**Dependence of the density of Cu3AsS4 (P-43m) on the share of S replaced by Se and search for a target value**

For Cu3AsS4 (P-43m), the share of S replaced by Se is sought at which a density of 5.493 g/cm³ is obtained, with a tolerance of 0.050 g/cm³. All runs were carried out with HSE12 in the unnamed plane-wave code. The settings accessible to the calculations are restricted to 0, 25, 50, 75 and 100 %.

The first calculation, at 0 %, gives 4.440 g/cm³. With the first run placed at the extreme setting and its value too low, all remaining candidates lay on one side. Of these, 25 % was calculated next and yielded 4.777 g/cm³. A straight line through the last two results reaches the target at about 78 %. The nearest available setting, 75 %, gives 5.354 g/cm³. The change moved the result towards the target without reaching it, so the setting is advanced further to 100 %. This gives 5.598 g/cm³. Between the neighbouring settings 75 % and 100 %, the calculated values enclose the target of 5.493 g/cm³, yet neither is close enough to it. Of the two, 100 % is closer, giving 5.598 g/cm³. The target is estimated by linear interpolation to be reached near 89 %.